Which of 10 crystals that contain selenium has a minimum direct gap of 1.245 eV, within 0.060 eV? The minimum direct gap is calculated with LDA in CP2K 2026.2, one candidate at a time.

Each candidate's formation energy is already known from earlier calculations, as listed below.

```
candidate      structure  formation energy (eV/atom)
Na2Se       antifluorite                      -1.052
In4TeSeS2            R3m                      -0.489
Zn2Cd2SeS3          P3m1                      -0.705
Zn5Se2S3              Cm                      -0.827
NaInSe2           I4/mcm                      -0.784
Al2GeSe            I-42d                      -0.366
Pb2TeSe             R-3m                      -0.436
CsKMgSe2           P-4m2                      -0.829
SnSeS              P-3m1                      -0.400
CaZnSeS              R3m                      -1.276
```

In earlier results for crystals that contain selenium, formation energy and minimum direct gap mostly move in opposite directions. A candidate with a higher formation energy is therefore expected to have a smaller minimum direct gap. The search starts with Pb2TeSe, which gives 0.293 eV. Below the target. CsKMgSe2 has a lower formation energy, -0.829 eV/atom, and gives 1.718 eV. A straight line through the last two results puts the target at a formation energy of about -0.699 eV/atom. Zn2Cd2SeS3 comes nearest among those left, at -0.705 eV/atom, and gives 0.571 eV. Linear estimate: a formation energy of about -0.778 eV/atom. Nearest remaining candidate: NaInSe2, at -0.784 eV/atom. Result: 1.259 eV. A match. Search finished after four runs.